This search looks for the biaxial strain in the (0001) plane that brings the strain normal to the plane of Ga2O3 (R-3c) to −0.8 %, to within 0.2 %, using PET-OMat-S in UPET. Runs are available at -2.4, -1.2, +1.2 and +2.4 % and at no other settings.

To begin with, a run at +2.4 % gives −1.7 %. It is known that a crystal that is stretched in a plane usually gets thinner across it. Since the value found so far is too low, the search shifts accordingly to +1.2 %, where the result is −0.9 %. With that, the target of −0.8 % is met within the tolerance, and two runs turned out to be enough.